Screening crystals of two elements to match a target band gap

Which of 13 crystals of two elements had a band gap of 1.1 eV, within 0.2 eV? To find out, we calculated the band gap of one candidate at a time, using LDA in GPAW. The structures used here came from an earlier relaxation with HSE06.

For every candidate, the mean atomic mass was known in advance. It is given in the table below.

| candidate | structure | mean atomic mass (u) |
|---|---|---|
| MgC2 | P4_2/mnm | 16 |
| GeO2 | Pbcn | 35 |
| SiO2 | rutile | 20 |
| SnS2 | Fd-3m | 61 |
| CdS | zinc blende | 72 |
| SiN2 | Pa-3 | 19 |
| In2S3 | R-3c | 65 |
| ZnS | P4_2/mnm | 49 |
| GeO2 | I-42d | 35 |
| CaS | P6_3/mmc | 36 |
| BeSe | NiAs type | 44 |
| PbS2 | Fd-3m | 90 |
| AlN | rock salt | 20 |

Our choice was guided by earlier results for crystals of two elements. In those, a higher mean atomic mass had mostly come with a smaller band gap.

We began with In2S3 and obtained a band gap of 0.2 eV.

The result was below the target. We therefore picked ZnS, with a lower mean atomic mass of 49 u, and got 2.0 eV.

A straight line through the last two results gave about 57 u for the mean atomic mass we needed. The closest candidate still available was SnS2, at 61 u, and it gave 1.1 eV.

Its result fell within the tolerance of the target, and we ended the search after three runs.